Determination of the biaxial strain in the (110) plane that gives CdCu2SnTe4 (I-42m) a prescribed mean nearest-neighbour distance

Calculations with r2SCAN in VASP are used to find the biaxial strain in the (110) plane at which the mean nearest-neighbour distance of CdCu2SnTe4 (I-42m) comes to 2.6304 Å, allowing a deviation of 0.0020 Å. Only the settings -2.4, -1.2, 0, +1.2 and +2.4 % are accessible to calculation.

A first calculation at +1.2 % yields 2.6557 Å.

The next run uses 0 % and gives 2.6448 Å. This setting was chosen because the value so far was too high, and stretching a crystal usually moves its atoms apart.

According to a straight line through the last two points, the target lies at about -1.6 %. Of the available settings, -1.2 % is nearest. It yields 2.6300 Å.

This result agrees with the target of 2.6304 Å within the tolerance, and the search ends after three runs.